## Finding the biaxial strain in the (0001) plane that gives NiAs2O6 (P-31m) a chosen volume per atom

For NiAs2O6 (P-31m), the volume per atom is to reach 10.438 Å³, within 0.020 Å³. The biaxial strain in the (0001) plane needed for this is found with PBE calculations in GPAW 26.7.0. The calculations cover only the settings -1, 0, +1 and +2 %.

Starting at +1 %, the value is 10.309 Å³. The result so far is too low. Since stretching a crystal usually gives it more volume, the next setting is +2 %. It gives 10.448 Å³. This lies close enough to the target of 10.438 Å³. The search stops after two runs.